Target mean nearest-neighbour distance of BaAlGeF (P4/nmm): determination of the required thickness of a film with (101) faces

At which thickness of a film with (101) faces does the mean nearest-neighbour distance of BaAlGeF (P4/nmm) come to 2.586 Å, within 0.002 Å? This is answered by PET-OMat-S calculations carried out in UPET 0.3.1. Only 3.9, 7.7, 11.6 and 15.5 Å are supported as settings for new runs.

A first run is made at 15.5 Å, giving 2.597 Å. The opening run at the outermost setting gave too high a value. The search was accordingly continued on the only side left, with 11.6 Å, for which 2.587 Å was obtained. This is within the tolerance, and the search ends.